**Locating a required effective hole mass among crystals of space group P3m1**

Exercise: which of 12 crystals of space group P3m1 has an effective hole mass of 0.48 mₑ, within 0.07 mₑ? The effective hole mass is calculated with SCAN in GPAW, one candidate at a time. A separate method, PBEsol, was used to relax the structures first.

Below, minimum direct gap for each candidate, taken from earlier calculations.

```
candidate   minimum direct gap (eV)
GaBP2                         1.396
ZnCdHgTe3                     0.347
Al2GaBN4                      3.986
Mg4TeSeS2                     1.926
Al2InAs2P                     1.372
Al4Ga2As5P                    1.386
Zn4TeSeS2                     0.687
Zn3BeS4                       3.227
Al2BAs2P                      0.903
YAlN2                         2.898
LaScO3                        4.249
ScGaN2                        2.734
```

Guide: in earlier results for crystals of space group P3m1, the effective hole mass is mostly larger where the minimum direct gap is larger. Calculating Al2BAs2P first yields an effective hole mass of 0.27 mₑ. Too low, so the next pick has a larger minimum direct gap: Al4Ga2As5P, 1.386 eV, giving 0.24 mₑ. The result for Al4Ga2As5P moved away from the target, against the rule of thumb, so minimum direct gap is not all that counts. The search goes on. To bring the value up, we choose a larger minimum direct gap. Mg4TeSeS2 has 1.926 eV and gives 0.50 mₑ. The search ends here: this crystal is the one sought, after three runs.